We search 16 crystals that contain tellurium for an elastic constant C12 of 44.0 GPa, allowing 2.0 GPa. The candidates are calculated one after another with rev-vdW-DF2, using CP2K.

We begin from earlier calculations, which give the following volume per atom for the candidates.

| candidate | structure | volume per atom (Å³) |
|---|---|---|
| Sn2TeSe | P4/mmm | 31.1 |
| Bi2TeS2 | R-3m | 29.3 |
| Ba3Te2Se | P-6m2 | 41.4 |
| SrTe | rock salt | 37.4 |
| InTe | P6_3/mmc | 37.2 |
| Sn2Pb2TeSe2S | P4/mmm | 30.2 |
| Sb2Te2S | R3m | 30.2 |
| Ge2TeS | P4/mmm | 24.4 |
| Hf3TiTe8 | R-3m | 30.9 |
| Cd2TeSe | P4/mmm | 26.1 |
| Cd5Te4Se | I4/mmm | 27.8 |
| Rb2Te | antifluorite | 51.6 |
| Al2TeC | R3m | 19.6 |
| GeSnTeSe | R3m | 28.9 |
| ScGe2SbTe5 | R3m | 31.1 |
| ScSbTeSe2 | R3m | 27.6 |

In crystals that contain tellurium, as earlier results show, the elastic constant C12 is mostly lower where the volume per atom is larger. This points to which candidate to take.

1. Our first choice is Rb2Te, and its elastic constant C12 is 8.6 GPa.
2. To bring the value up, we pick a crystal whose volume per atom is smaller: Sn2TeSe, at 31.1 Å³. The result is 45.5 GPa.

The search is therefore complete after two runs, and this crystal is the answer.